**Which biaxial strain in the (100) plane gives AuSn4 (Ccce) the wanted mean nearest-neighbour distance**

The target was a mean nearest-neighbour distance of 2.876 Å for AuSn4 (Ccce), within 0.002 Å, reached by varying the biaxial strain in the (100) plane. The calculations used PBE in VASP. Runs were possible only at -3.6, -2.4, -1.2 and 0 %.

At 0 %, the first run gave 2.909 Å.

The last value came out too high. As stretching a crystal usually moves its atoms apart, the appropriate side was clear, and -2.4 % produced 2.876 Å. As this lay within the tolerance, the search stopped here, having used two runs.